For 12 crystals of four elements, the aim was to find one with a maximum lasting d-shell moment of 3.1 μB, within 0.1 μB. The maximum lasting d-shell moment was obtained one candidate at a time, with PBEsol+DMFT in w2dynamics. The calculations were done on structures that had previously been relaxed with r2SCAN. The DMFT results are for the paramagnetic state at 600 K.

Listed below is the maximum instantaneous d-shell moment of each candidate, taken from earlier calculations.

| candidate | max. instantaneous moment of a d shell (μB) |
|---|---|
| K2ZrRuO6 (Fm-3m) | 1.97 |
| HfInIrRu (F-43m) | 1.43 |
| NbAl5AgW2 (Fmm2) | 1.74 |
| Mn2CdReGe2 (Cccm) | 3.35 |
| PtIrWMo (Pmmm) | 1.74 |
| ZrHf2TiN2 (Amm2) | 1.49 |
| ZrTaVN3 (P-6) | 1.72 |
| Hf2FeNiO6 (R3) | 3.87 |
| MnCoRhGe (F-43m) | 3.82 |
| CaFeSbF (P4/nmm) | 3.31 |
| ZrTaMoSi6 (P2) | 1.72 |
| AlCo2SiGe (P3m1) | 1.30 |

For crystals of four elements, a larger maximum instantaneous d-shell moment has been found in earlier results to go mostly with a larger maximum lasting d-shell moment. The choice was guided by this. The first calculation was done for ZrHf2TiN2 and gave a maximum lasting d-shell moment of 0.1 μB. To bring the result up, CaFeSbF was taken next, as its maximum instantaneous d-shell moment of 3.31 μB is larger. It gave 3.2 μB. The target of 3.1 μB is met within the tolerance, so this crystal is the one that was sought.